We search for the strain along [010] under uniaxial stress at which the volume per atom of AlIn2AsP2 (Imm2) reaches 25.516 Å³ within 0.020 Å³, computing each run with PBE in CP2K 2026.2. Runs are possible only at -3, -2, -1 and 0 %, and the search therefore stays within this set.

We start at -3 % and obtain 25.126 Å³.

The current value is too low. Since stretching a crystal usually gives it more volume, the search moves to -2 %, which gives 25.259 Å³.

The last two runs define a line that meets the target at roughly -0.1 %. We take the nearest setting, 0 %, and get 25.516 Å³.

The value falls within the tolerance. We stop the search.